Finding a given maximum zone-centre phonon frequency without LO shift within crystals that contain sulfur

This search looks for a maximum zone-centre phonon frequency without LO shift of 287 cm⁻¹, within 7 cm⁻¹, among 9 crystals that contain sulfur, calculating one candidate at a time with PET-MAD-S 1.6 in UPET 0.3.1. Earlier calculations give the volume per atom of each candidate:

```
candidate           volume per atom (Å³)
Na3AsS3 (R3c)                       22.0
Ni2SO (P4/mmm)                      10.8
Zn3Sb2S2Cl8 (C2/m)                  24.2
Hg2SeS (Cm)                         27.9
LuAl2GaS6 (R3)                      19.1
Cd6TeSe3S2 (Pm)                     28.6
Zn3Te2S (Cm)                        25.3
BaSO4 (Cmcm)                        16.9
LaAgSO (P4/nmm)                     18.7
```

For crystals that contain sulfur, earlier results show volume per atom and maximum zone-centre phonon frequency without LO shift mostly moving in opposite directions. A larger volume per atom therefore points to a lower maximum zone-centre phonon frequency without LO shift.

1. For Hg2SeS, the first candidate, the maximum zone-centre phonon frequency without LO shift comes out as 255 cm⁻¹.
2. This is too low, so the next candidate has a smaller volume per atom: Zn3Sb2S2Cl8, at 24.2 Å³. It gives 400 cm⁻¹.
3. The value exceeds the target, which points to a larger volume per atom. Zn3Te2S, with 25.3 Å³, gives 283 cm⁻¹.

This crystal is the one sought, and the search ends.